# Finding the biaxial strain in the (001) plane that gives La2Ti2O7 (Fd-3m) a chosen density

The task: find the biaxial strain in the (001) plane at which La2Ti2O7 (Fd-3m) has a density of 5.49 g/cm³, give or take 0.01 g/cm³. Calculations with r2SCAN, run in VASP 6.6.1, will answer it. For this question, the allowed settings are 0, +1, +2 and +3 %. A run at any other setting is not possible.

At 0 %, the first run comes out at 5.69 g/cm³. So far the value is too high. Since stretching a crystal usually lowers its density, the next setting should lie on the side this points to, so we try +2 %. It gives 5.56 g/cm³. A straight line through the last two runs reaches the target at about +3.1 %. The nearest available setting is +3 %, which gives 5.50 g/cm³. That is within the tolerance of the target, so the search is finished.